## Which share of K replaced by Na gives K2TeO3 (P-3) the mean nearest-neighbour distance we want?

Calculations with PBEsol, run in GPAW, are used here to find the share of K replaced by Na that brings the mean nearest-neighbour distance of K2TeO3 (P-3) to 2.0889 Å within 0.0030 Å. Runs are possible at 0, 25, 50, 75 and 100 %, and at no other settings.

To begin with, a calculation at 50 % yields 2.0974 Å. Too high, then. To learn which way the value moves, a second calculation at 0 % follows, and it yields 2.1550 Å. The last step went the wrong way, so the next run is on the other side, at 75 %. It gives 2.0900 Å. This lands close enough to the target of 2.0889 Å, and the search stops there.